# Searching crystals that contain tungsten for a given mean nearest-neighbour distance

The aim is to find, among 8 crystals that contain tungsten, one with a mean nearest-neighbour distance of 2.72 Å (tolerance 0.03 Å). Each candidate is calculated in turn with AM05 in VASP.

Candidates with their known mean atomic mass:

```
candidate  structure  mean atomic mass (u)
AlWN2           Imm2                  59.7
TaNbW12         Cmmm                 177.1
IrRuW2O8        Cmm2                  65.7
W2MoN3         P-6m2                  84.3
WSiO4           Pnc2                  46.0
Li6WSiTe8      P-42m                  79.6
TiAlRuW        F-43m                  89.9
Ba2ZnWO6       Fm-3m                  62.0
```

The choice is guided by earlier results for crystals that contain tungsten, where a higher mean atomic mass mostly came with a larger mean nearest-neighbour distance.

1. The calculated mean nearest-neighbour distance of AlWN2, the first candidate, is 2.12 Å.
2. Since the value is too low, a higher mean atomic mass is needed. TiAlRuW, with 89.9 u, gives 2.67 Å.
3. The result is too low. TaNbW12, whose mean atomic mass is 177.1 u and so higher, gives 2.72 Å.

That is close enough to 2.72 Å to be within the tolerance, so this crystal is the one sought.